### Search over strain along [001] under uniaxial stress for a given mean nearest-neighbour distance of Ga4Sb3As (P-43m)

Aim: find the strain along [001] under uniaxial stress at which the mean nearest-neighbour distance of Ga4Sb3As (P-43m) reaches 2.5314 Å, within 0.0007 Å. Calculations with LDA in CP2K answer this. The choice of setting is limited to -2, -1, 0, +1 and +2 %.

Run 1 is at 0 %. It gives 2.5344 Å.

Result so far: too high. From physics, stretching a crystal usually moves its atoms apart. The search therefore continues with -1 %, which gives 2.5313 Å.

The target 2.5314 Å is met within the tolerance. The search ends here.